Using CHGNet 0.3.0 in the chgnet package, we calculate the density of 11 crystals that contain nitrogen one after another until one reaches 4.62 g/cm³ within 0.30 g/cm³. Each candidate's mean atomic mass, known in advance, appears in the table below.

```
candidate,structure,mean atomic mass (u)
Hf3Nb2Cr3N8,Pm,61.8
Sc3AlN4,R-3m,27.2
HfTi2Ta3N6,Pmm2,75.1
ZrSi5N8,Pm,24.6
GaAlN2,Pmc2_1,31.2
Sc3BN4,R-3m,25.2
ScAl7N8,P3m1,21.6
TiMoCN,P3m1,42.5
AlIn4BN6,P3m1,48.4
Al5InN6,Cm,27.8
GaAlN2,Cm,31.2
```

In earlier results for crystals that contain nitrogen, the density is mostly higher where the mean atomic mass is higher. This guides which candidate we examine next.

The search begins with Sc3BN4, which yields 4.29 g/cm³. Being below the target, this points to a crystal with a higher mean atomic mass, and Sc3AlN4, at 27.2 u, yields 4.22 g/cm³. With Sc3AlN4, the result moves the wrong way, against the rule of thumb. This means mean atomic mass does not account for everything, and we go on with the search. Since the result is too low, the next candidate has a higher mean atomic mass. For GaAlN2 (Pmc2_1) (31.2 u), we obtain 4.64 g/cm³. This crystal is the one sought, and the search ends.